We want to find the pressure at which HgSe (zinc blende) attains a Debye temperature of 138.84 K, to within 2.00 K. This is done with a series of calculations using PBEsol in VASP. Runs can be made at 0, 2, 4, 6 and 8 GPa, but not at values in between or beyond these.

Starting at 0 GPa, we obtain 146.88 K. An extreme setting was used for the first run, and the value it produced is too high. This leaves settings on one side only, and the natural next step is 2 GPa. That run gives 138.63 K. With this result inside the tolerance, the search stops, having taken two runs in total.